Task: among 10 crystals of four elements, find one with a minimum direct gap of 3.57 eV to within 0.10 eV. Candidates are calculated one after another with HSEsol in the unnamed code. All geometries had been relaxed with r2SCAN before this step.

We already have the mean atomic mass for all candidates, listed here:

```
candidate  structure  mean atomic mass (u)
Al2GeO4F2       Pnma                 25.40
ZrHfGe2O8       C2/m                 45.25
HgSnCO           R3m                 86.83
Ti2AlCuO6         R3                 28.23
Ga2BSbAs2       P3m1                 70.31
ZrHfSi2O8       C2/m                 37.82
AlInBN3         P3m1                 32.44
LiInSnO4      Pmc2_1                 43.50
KZr2BiO6       Fm-3m                 52.65
CsAgMoS4       F-43m                 66.42
```

Among crystals of four elements, a higher mean atomic mass mostly goes with a smaller minimum direct gap in earlier results. We use that to guide the choice.

Starting with HgSnCO: 0.23 eV.

That falls short. Trying a lower mean atomic mass with ZrHfGe2O8 (45.25 u) gives 3.65 eV.

That matches 3.57 eV within the tolerance, so this is our crystal.